The search covers 11 crystals that contain cobalt, looking for a density of 9.218 g/cm³ with a tolerance of 0.200 g/cm³. Each candidate is calculated separately with PET-OMAD-S in UPET.

The search can draw on the mean atomic mass, which is known for every candidate:

| candidate | mean atomic mass (u) |
|---|---|
| CoCuSi2 (Pmc2_1) | 44.7 |
| Co3NiGe4 (R3) | 65.8 |
| Lu2Al8Co (P4/mmm) | 56.8 |
| CoNi2IrSi8 (R-3m) | 49.4 |
| TaNbCo6 (P4/mmm) | 78.4 |
| NbCoO4 (C2/m) | 36.0 |
| CaCo2O4 (spinel) | 31.7 |
| MgCo6P4 (P-6m2) | 45.6 |
| VCoSi (half-Heusler) | 46.0 |
| Al3CoRh2 (P-3m1) | 57.6 |
| Co8SiGe3 (P-6m2) | 59.8 |

Within crystals that contain cobalt, those with a higher mean atomic mass have mostly shown a higher density in earlier results, and the selection follows this rule.

The search opens with CaCo2O4, at 5.027 g/cm³. A value that is too low calls for a higher mean atomic mass, so Co8SiGe3, whose mean atomic mass is 59.8 u, is calculated next, giving 9.127 g/cm³. This is the crystal that matches 9.218 g/cm³, found after two runs.